The task is to find the biaxial strain in the (010) plane at which the mean nearest-neighbour distance of Sc3Al3In2N8 (Cm) reaches 2.093 Å, within 0.001 Å. This is answered by calculations with PET-OMat-S in UPET. The settings for which runs can be made are limited to 0, +0.75, +1.5 and +2.25 %. Values between or beyond these cannot be calculated.

Starting at +0.75 %, the calculation gives 2.098 Å. With the value too high, the choice of the next setting follows from physics: stretching a crystal usually moves its atoms apart. The run at 0 % gives 2.093 Å. The result agrees with the target of 2.093 Å within the tolerance, so the search is complete after two runs.